Target: a band gap of 0.98 eV for Mg6SbPN2 (P4/mmm), to within 0.01 eV, by varying the strain along [110] under uniaxial stress. Calculations were done with PBEsol in VASP. Only -3.6, -2.4, -1.2 and 0 % can be used as settings for the runs.

The first run, at 0 %, gives 1.16 eV.
Starting from an extreme setting gave a value above the target. That leaves only the settings on one side, and -2.4 % comes next, at 1.07 eV.
That step went the right way but not far enough, so we moved on to -3.6 %, which gives 0.98 eV.
That is within the tolerance of the target, so the search stops here.

All runs are collected in the following table, in the order in which they were performed.

| strain (%) | band gap (eV) |
|---|---|
| 0 | 1.16 |
| -2.4 | 1.07 |
| -3.6 | 0.98 |